In this exercise, the biaxial strain in the (110) plane is varied until the volume per atom of HfC (rock salt) lies within 0.02 Å³ of 12.31 Å³. The volume per atom is calculated with PBEsol in the unnamed plane-wave code. The settings that can be run are -1, -0.5, 0, +0.5 and +1 %, and nothing in between.

The first run, at 0 %, gives 12.22 Å³. So far the result is too low, and it is known that stretching a crystal usually gives it more volume. The search therefore continues with +1 % and obtains 12.41 Å³.

From a linear estimate based on the last two runs, the target lies near +0.47 %. The closest setting we can use is +0.5 %, giving 12.32 Å³. This result lies within the tolerance, and the search ends here.